# Finding the share of Sb replaced by P that gives BSb (zinc blende) a chosen density

For BSb (zinc blende), we look for the share of Sb replaced by P that gives a density of 3.0 g/cm³, to within 0.2 g/cm³. Each run is an LDA calculation in VASP 6.6.1. The choice is restricted to 0, 25, 50, 75 and 100 %, since these are the only settings at which a run can be made.

We begin at 75 % and obtain 4.2 g/cm³.

Too high, then. One point says nothing about direction, so we add a run at 50 % and obtain 5.1 g/cm³.

The result moved the wrong way, so the next run is at 100 %, in the opposite direction. It gives 3.0 g/cm³.

The search is finished, since this value is close enough to 3.0 g/cm³. It took three runs.